Among 15 point defects in crystals that contain oxygen, the aim is to find one whose defect formation energy is 5.58 eV, within 0.60 eV. Each candidate is calculated in turn with WC using SIESTA.

The following values of outward shift of the neighbours come from earlier calculations on the candidates.

```
candidate,crystal structure,defect,mean outward shift of neighbours (Å)
LiO,P-62m,"Li vacancy (site 2 of 2), cell of 35 atoms",0.10
Ti3PbO8,Cmmm,"O vacancy (next to 1 Pb and 2 Ti), cell of 23 atoms",-0.04
LaNbO4,I4_1/a,"La vacancy, cell of 23 atoms",0.20
MgZn2O3,C2/m,"Zn vacancy (site 2 of 2), cell of 23 atoms",0.12
Hf3GeO8,P-43m,"Hf vacancy, cell of 23 atoms",0.13
TiSiO4,Pnc2,"Ti vacancy, cell of 23 atoms",0.07
SiSn3O8,Cmmm,"O vacancy (next to 3 Sn), cell of 23 atoms",-0.12
AlGa2InO6,Cm,"O vacancy (next to 1 Al and 2 Ga), cell of 29 atoms",-0.09
GaCuO2,P6_3/mmc,"Cu vacancy, −1% biaxial strain in the (0001) plane, cell of 31 atoms",0.03
Zn2SiO4,I-42d,"Zn vacancy, cell of 27 atoms",0.05
MgZnO2,P4/mmm,"Mg-on-Zn antisite, −0.75% biaxial strain in the (001) plane, cell of 32 atoms",-0.02
SrCaC2O6,Pmc2_1,"O vacancy (site 1 of 4), cell of 39 atoms",-0.39
Mg3Zn2CdO6,P3m1,"Zn-on-Mg antisite (site 2 of 3), cell of 36 atoms",-0.01
Ba2SrP2O8,R-3m,"Sr-on-Ba antisite, cell of 26 atoms",-0.03
InGaZnO4,R3m,"Ga vacancy, cell of 27 atoms",0.14
```

For point defects in crystals that contain oxygen, earlier results suggest that the defect formation energy is mostly higher where the outward shift of the neighbours is larger. The choice of candidates follows this trend. The calculation for the O vacancy in SiSn3O8, the first candidate, gives 3.88 eV. Too low, so the O vacancy in AlGa2InO6 is tried next, with a larger outward shift of the neighbours of −0.09 Å. Its result is 5.39 eV. Since the value is within the tolerance, this crystal is the answer, and no further crystals need to be checked.